Below, the share of Pt replaced by Rh is varied for Pt (fcc) until its Poisson's ratio lies within 0.0070 of 0.3138. The calculations were done in VASP with PBEsol. Keep in mind that runs exist for 0, 25, 50, 75 and 100 % only.

A first calculation at 100 % yields 0.2543. With the first run at the edge of the range and its value too low, there is just one direction left. We continue with 50 % and obtain 0.3128. With this result the target of 0.3138 is met, and the search ends.